We search among 12 crystals with the zinc-blende structure for one with a shear modulus of 32.1 GPa within 3.0 GPa, computing one candidate at a time with SevenNet-0 in SevenNet. Earlier calculations give the mean nearest-neighbour distance for every candidate, as the following table shows.

```
candidate  mean nearest-neighbour distance (Å)
MgTe                                      2.82
SnC                                       2.20
InAs                                      2.68
GaN                                       1.97
HgSe                                      2.72
CdS                                       2.57
SiC                                       1.90
AlAs                                      2.48
NbC                                       2.11
BP                                        1.96
GeC                                       1.99
AlP                                       2.38
```

Among crystals with the zinc-blende structure, a larger mean nearest-neighbour distance has mostly gone together with a lower shear modulus in earlier results, and the search makes use of this. We begin with SnC and find 73.5 GPa. Too high. Next comes CdS, with a larger mean nearest-neighbour distance of 2.57 Å. We obtain 10.7 GPa. Drawing a straight line through the last two results, we expect the target at a mean nearest-neighbour distance of about 2.44 Å. The nearest candidate left is AlAs (2.48 Å), which yields 35.0 GPa. With its value inside the tolerance around the target of 32.1 GPa, this crystal completes the search after three runs.